The 14 candidates are crystals that contain scandium, and the aim is a density of states near the Fermi level of 1.3 states/eV per atom within 0.1 states/eV per atom. Calculations use MS2 in VASP, one candidate per run.

Values of volume per atom from earlier calculations are given for each candidate in the table below.

<table>
<tr><th>candidate</th><th>structure</th><th>volume per atom (Å³)</th></tr>
<tr><td>ScAs</td><td>rock salt</td><td>20.44</td></tr>
<tr><td>ScAl</td><td>CsCl type</td><td>18.83</td></tr>
<tr><td>Sc3InB</td><td>Pm-3m</td><td>20.55</td></tr>
<tr><td>ScInPt2</td><td>Heusler</td><td>17.31</td></tr>
<tr><td>Sc3AlC</td><td>Pm-3m</td><td>18.38</td></tr>
<tr><td>Y3ScO</td><td>Pm-3m</td><td>22.98</td></tr>
<tr><td>Sc3TlB</td><td>Pm-3m</td><td>20.51</td></tr>
<tr><td>ScH2</td><td>fluorite</td><td>9.01</td></tr>
<tr><td>Sc3PbB</td><td>Pm-3m</td><td>20.51</td></tr>
<tr><td>ScHf2Nb</td><td>Pmm2</td><td>21.09</td></tr>
<tr><td>ScHf</td><td>Cmmm</td><td>22.68</td></tr>
<tr><td>Sc3SnC</td><td>Pm-3m</td><td>18.57</td></tr>
<tr><td>ScPt2Sn</td><td>Heusler</td><td>17.42</td></tr>
<tr><td>Sc3PbC</td><td>Pm-3m</td><td>18.88</td></tr>
</table>

Previous results for crystals that contain scandium indicate that a larger volume per atom mostly comes with a higher density of states near the Fermi level. Candidates were chosen with this in mind.

The first candidate is ScAl, with a density of states near the Fermi level of 0.3 states/eV per atom.

Below target, so the next candidate has a larger volume per atom: Y3ScO at 22.98 Å³, giving 1.3 states/eV per atom.

With this, a crystal matching the target of 1.3 states/eV per atom is identified. The search ends here.